Al3Ag2 (P-3m1): adjusting share of Ag replaced by Ni to reach a target lattice parameter c

At which share of Ag replaced by Ni does the lattice parameter c of Al3Ag2 (P-3m1) reach 5.068 Å, within 0.030 Å? We answer this with r2SCAN calculations in the unnamed code. The settings available for the runs are 0, 25, 50, 75 and 100 %, and no others.

First setting: 25 %. Result: 5.198 Å. Since the value is too high and one run cannot tell the direction, we also run at 50 %. The result is 5.080 Å. With 5.080 Å at 50 %, the target is met. In total we needed two runs.